The aim is to establish the thickness of a film with (100) faces for which the electron affinity of SnSiO4 (Pmn2_1) lies within 0.050 eV of 6.827 eV. To this end, runs at several settings were made with PBEsol+D3(BJ) in GPAW 26.7.0. All structures used here were first relaxed with PBEsol. The available settings are restricted to 4.4, 5.9, 7.4 and 8.9 Å, and no intermediate values can be computed.

Starting at 5.9 Å, one obtains 6.126 eV. As the result is too low and its dependence on the setting is not yet known, a second run is carried out at 8.9 Å. The value obtained is 5.877 eV.

Moving in the opposite direction, the next run is made at 4.4 Å. It gives 6.810 eV. The result is thus close enough to the target, and the search is complete after three runs.